Adjusting biaxial strain in the (0001) plane to reach a target strain normal to the plane in Si5SnC6 (P3m1)

This search looks for the biaxial strain in the (0001) plane that brings the strain normal to the plane of Si5SnC6 (P3m1) to -0.53 % within 0.06 %. All runs use PBE in GPAW. Runs are possible only at the following settings: -2.4, -1.2, +1.2 and +2.4 %.

A first run at -2.4 % comes out at 0.59 %. Our value at this stage is too high, and a crystal that is stretched in a plane usually gets thinner across it. The next setting is therefore -1.2 %, with a result of 0.29 %. From the last two runs, a straight line puts the target at about +2.1 %. Closest to that is +2.4 %, with a result of -0.53 %. Here the result falls within the tolerance around the target -0.53 %, and the search ends.